The task is to find the biaxial strain in the (10-10) plane at which the strain normal to the plane of SiC (P3m1) reaches 0.298 %, within 0.060 %. We answer it with Tersoff calculations in LAMMPS. Here the available settings are -2, -1, +1 and +2 %, and results exist for no others.

The first run, at +1 %, gives -0.282 %. We know that a crystal that is stretched in a plane usually gets thinner across it. With the value so far too low, this tells us to continue with -1 %, and that run yields 0.291 %. This is within the tolerance, so the search ends here after two runs.